So, for Zr3Ga2 (P4/mbm): which thickness of a film with (100) faces brings its mean nearest-neighbour distance to 2.7806 Å, to within 0.0040 Å? We'll work it out with PBEsol, using GPAW. Keep in mind that the choices are 3.6, 7.3, 10.9 and 14.5 Å. We can't do a run at any other setting.

The first run, at 10.9 Å, gives 2.7111 Å. That's too low, and from one run we can't tell which way to go, so we try 3.6 Å. It gives 2.7791 Å. This result meets the target within the tolerance, and with two runs made, we're finished.